At which biaxial strain in the (0001) plane does the density of Rh3Si2 (P-3m1) reach 8.523 g/cm³, within 0.010 g/cm³? This section answers the question with MACE-MPA-0 calculations in MACE. The runs can only be made at the following settings: -2, -1, 0, +1 and +2 %.

The search begins with a run at 0 %, which gives 8.589 g/cm³. We know that stretching a crystal usually lowers its density. With the current value too high, this points to +1 % as the next setting, which gives 8.521 g/cm³. That is close enough to 8.523 g/cm³, and no further runs are needed.